This part of the data set asks which of 14 crystals that contain gallium has a refractive index of 2.36, within 0.03. The refractive index is calculated for one candidate at a time with r2SCAN+D4 in the unnamed code. The following table collects the minimum direct gap of the candidates, as found in earlier calculations.

```
candidate          minimum direct gap (eV)
GaS (Pnnm)                            2.52
Al4GaAsP4 (R3m)                       2.31
LiGaSe2 (I-42d)                       2.75
AlGaCu2S4 (I-4)                       1.77
Be2GaCuS4 (I-42m)                     2.81
AgGaS2 (I-42d)                        1.61
MgAlGaSe4 (I-4)                       2.97
MgGaInO4 (Imma)                       2.98
AlGa3As2P2 (Cm)                       1.73
GaN (zinc blende)                     2.24
GaN (wurtzite)                        2.42
Ga2SiS (I-42d)                        1.95
GaN (P6_3/mmc)                        1.97
Zn2GaPN4 (I-4)                        3.46
```

Within crystals that contain gallium, previous results show an opposite trend between the two properties: as the minimum direct gap increases, the refractive index mostly decreases. The next candidate is chosen with this in mind.

The search begins with Ga2SiS, which gives 3.19. Too high, so the next choice is Zn2GaPN4, whose minimum direct gap is larger (3.46 eV). The result is 2.26. The last result is too low, so a crystal with a smaller minimum direct gap is next: MgGaInO4, whose minimum direct gap is 2.98 eV. It gives 1.89. Contrary to the rule of thumb, MgGaInO4 moved the result away from the target. The minimum direct gap alone does not decide the outcome, and the search goes on. To bring the result up, the search picks a crystal with a smaller minimum direct gap: GaN (zinc blende) (2.24 eV). It gives 2.34. With this result the search is complete. It took four runs in total.